## The strain along [001] under uniaxial stress that gives Mg2CdPI2Cl (P4/mmm) a chosen uniaxial stress

For Mg2CdPI2Cl (P4/mmm), the uniaxial stress depends on strain along [001] under uniaxial stress. The aim is a value of 0.6 GPa, within 0.1 GPa. The calculations are done with PBE in VASP. The settings at which a calculation may be performed are restricted to -2, -1, +1 and +2 %.

The first run is at -1 %. It gives -0.7 GPa. So far the result was too low. It is known that more stretching needs more tensile stress. That pointed to +2 % as the next setting. The run gave 1.2 GPa.

Draw a straight line through the last two results. It meets the target near +1.1 %. The closest setting is +1 %, which gives 0.6 GPa. The target is 0.6 GPa, and this is within the tolerance. We stop here.